Finding the right pressure for the density of MgZnO2 (R3m)

For MgZnO2 (R3m), we want a density of 4.398 g/cm³ (within 0.010 g/cm³) and ask which pressure gives it. Calculations with LDA in CP2K 2026.2 were used to find out. Only the settings 0, 2, 4 and 8 GPa were possible for the runs.

The first run, at 0 GPa, gives 4.343 g/cm³. Since pressure raises the density and our value was too low, it made sense to try 4 GPa next. That run gave 4.462 g/cm³. A straight line through the last two runs reaches the target at about 1.8 GPa. The nearest setting we can use is 2 GPa, and it gives 4.404 g/cm³. We stopped here, since this result is within the tolerance. In total the search took three runs.